### Adjusting pressure to reach a target change in volume per atom in GeSb2Te4 (I-4m2)

This entry records a search for the pressure at which GeSb2Te4 (I-4m2) has a change in volume per atom of -0.98 %, to within 0.10 %. All runs use PBEsol in VASP. The accessible settings are limited to 0.5, 1, 1.5 and 2 GPa, and the answer is therefore confined to these values.

At 1.5 GPa, the result was -2.94 %. The value falls short of the target, and one run alone does not indicate the direction. A second run at 2 GPa gave -3.82 %.

According to a linear estimate based on the last two runs, the target lies at about 0.39 GPa. The nearest possible setting is 0.5 GPa, and it gave -1.03 %. The target is thus met within the tolerance, and the search concludes.